Which of the crystals that contain rhodium has the wanted volume per atom?

We look for a crystal among 11 crystals that contain rhodium whose volume per atom is 20.944 Å³, within 0.300 Å³. The volume per atom is calculated with PBEsol, using SIESTA 5.4.2, for one candidate after the other.

The following table shows the known mean atomic mass of each candidate.

```
candidate     structure  mean atomic mass (u)
In2Rh      antifluorite                   111
AgRh             P4/mmm                   105
NiCuRh2              Cm                    82
Ag3Rh              Cmmm                   107
NiRh2Te4             Cm                   111
RhO2             rutile                    45
Al2RhRu         Heusler                    64
NiPt2Rh            P3m1                   138
BaRh2As2         I4/mmm                    99
SrRh2P2          I4/mmm                    71
Al3Rh        Cu3Au type                    46
```

Among crystals that contain rhodium, earlier results suggest that the volume per atom is mostly larger when the mean atomic mass is higher. The search makes use of this trend. First, we calculate NiCuRh2. The result is 12.335 Å³. The value lies below the target. We therefore choose a crystal with a higher mean atomic mass, namely In2Rh (111 u), which gives 20.970 Å³. The search ends here, as this crystal matches what we were looking for.